The task is to identify which of 14 crystals that contain niobium has a formation energy within 0.1000 eV/atom of -1.1055 eV/atom, calculating the formation energy with r2SCAN in GPAW for one candidate at a time.

The mean atomic mass of each candidate is already known and listed below.

| candidate | mean atomic mass (u) |
|---|---|
| Nb2FeCo3 (P6_3/mmc) | 69.74 |
| HfTiNb2C2N2 (P3m1) | 58.03 |
| NbW2Si4Ge2 (C2/m) | 79.80 |
| Ta3NbW2C6 (P-62m) | 89.63 |
| TaNb5Al4Mo6 (C2) | 83.07 |
| HfTaNbN3 (Amm2) | 82.39 |
| ZrHfTi2Nb2N6 (C2) | 52.94 |
| NbPbNO2 (P4/mmm) | 69.22 |
| Nb2PtW (Amm2) | 141.18 |
| TaNbO4 (Pmn2_1) | 56.31 |
| LuNb2AlO8 (Cm) | 42.98 |
| NbW2C3 (P3m1) | 82.77 |
| NbPtIrMo5 (Pmm2) | 119.99 |
| YScNb2O8 (P2) | 37.31 |

Among crystals that contain niobium, a higher mean atomic mass has mostly gone with a higher formation energy in earlier results, and the search uses this as a guide. For NbPtIrMo5, the first candidate, the formation energy comes out at -0.1576 eV/atom. Above target, so the search moves to Ta3NbW2C6, with a lower mean atomic mass (89.63 u), and obtains -0.2540 eV/atom. The result exceeds the target. Moving to a lower mean atomic mass, we take Nb2FeCo3 (69.74 u), which gives -0.0878 eV/atom. Contrary to the rule of thumb, Nb2FeCo3 lies further from the target than the previous candidate. The mean atomic mass evidently does not decide the outcome alone, and the search goes on. Since the value is above the target, the next candidate has a lower mean atomic mass: LuNb2AlO8 at 42.98 u, giving -3.1665 eV/atom. A straight line through the last two results puts the target at a mean atomic mass of about 60.89 u. Of the remaining crystals, HfTiNb2C2N2 comes nearest (58.03 u) and gives -1.1732 eV/atom. This is the crystal the search was looking for.